### Searching among crystals with the Heusler structure for a given Fermi velocity

Among 11 crystals with the Heusler structure, we seek one whose Fermi velocity is 2.8 ×10⁵ m/s, to within 0.2 ×10⁵ m/s. Each candidate is calculated in turn with vdW-DF-cx, using SIESTA.

The mean nearest-neighbour distance of each candidate is known from earlier calculations and is listed in the following table.

```
candidate  mean nearest-neighbour distance (Å)
LiAl2Rh                                 2.6148
TiMnCo2                                 2.4962
LiNi2Sn                                 2.5931
LuNi2Sn                                 2.7448
LiGa2Rh                                 2.6218
MgIr2Ge                                 2.6518
LiIn2Rh                                 2.8097
AuPd2Bi                                 2.8686
Li2CuP                                  2.5294
Li2CuSb                                 2.7275
InAuPd2                                 2.7877
```

The choice is guided by a tendency seen in earlier results for crystals with the Heusler structure: a larger mean nearest-neighbour distance mostly goes with a higher Fermi velocity.

We begin with Li2CuSb, for which the calculation gives 6.4 ×10⁵ m/s. This is too high, so a crystal with a smaller mean nearest-neighbour distance is taken next: Li2CuP, with a mean nearest-neighbour distance of 2.5294 Å. It gives 5.2 ×10⁵ m/s. The value lies above the target, which points to a crystal with a smaller mean nearest-neighbour distance. For TiMnCo2, with 2.4962 Å, the result is 2.8 ×10⁵ m/s. The result matches the target of 2.8 ×10⁵ m/s within the tolerance, so this is the crystal we were looking for.